In this protocol the Young's modulus of 10 crystals of space group R3m is calculated one crystal after the other with PBE in VASP 6.6.1 until one of them reaches 116.68 GPa within 3.00 GPa. The starting point is the mean nearest-neighbour distance of the candidates, taken from earlier calculations and given in the following table.

| candidate | mean nearest-neighbour distance (Å) |
|---|---|
| ZnCd3Te3Se | 2.718 |
| CsRbPtBr3Cl3 | 2.720 |
| Ga7As2P5 | 2.395 |
| RbScPBr | 2.890 |
| Zn2Cd2HgS5 | 2.444 |
| Al2GaIn2Sb5 | 2.738 |
| MgGa2O4 | 1.957 |
| MgCdTe2 | 2.834 |
| Al4GaAs4P | 2.451 |
| Cd5Se4S | 2.648 |

The choice of candidate follows a trend seen in earlier results for crystals of space group R3m: where the mean nearest-neighbour distance is larger, the Young's modulus is mostly lower. The first candidate is MgCdTe2, for which the Young's modulus comes out as 34.28 GPa. Because the last result is too low, we move to Al4GaAs4P, whose mean nearest-neighbour distance of 2.451 Å is smaller. The calculation yields 103.54 GPa. From the last two results on a straight line, the target lies at about 2.378 Å in mean nearest-neighbour distance. The run on Ga7As2P5 (2.395 Å) gives 117.84 GPa. This crystal thus meets the target within the tolerance, which concludes the search after three runs.